Calculations with PBEsol in Quantum ESPRESSO were run to find the pressure that brought the lattice parameter c of Ca2ScNbO6 (P4/mmm) to 8.0275 Å within 0.0040 Å. Only the settings 0, 1.5, 3 and 4.5 GPa were available for runs.

The starting point was 4.5 GPa. The result was 7.9521 Å. The last result was too low. The next setting, 3 GPa, was chosen on the side indicated by the fact that pressure usually shortens the lattice parameters. It gave 7.9759 Å.

A linear estimate from the last two results put the target at about -0.3 GPa. The run was made at 0 GPa, the closest setting, and gave 8.0272 Å. The tolerance was met, and the search ended here.